We want to find the pressure at which Si3GeO8 (P-4m2) has a lattice parameter c of 7.556 Å, give or take 0.007 Å. To get there we run SevenNet-0 calculations in SevenNet. The list of possible settings is short: 0, 3, 6 and 9 GPa. Nothing outside that list can be run.

The first run is at 0 GPa, and it gives 7.605 Å. Here the physics tells us where to go: pressure usually shortens the lattice parameters. Our value is too high, so we step to 6 GPa and get 7.506 Å. From the last two runs, a linear estimate says about 3.0 GPa. We go to 3 GPa, as close as we can get, and the result is 7.553 Å. Close enough, so no further runs are needed.

The table below lists every run from this section, in the order we ran them.

```
pressure (GPa)	c (Å)
0	7.605
6	7.506
3	7.553
```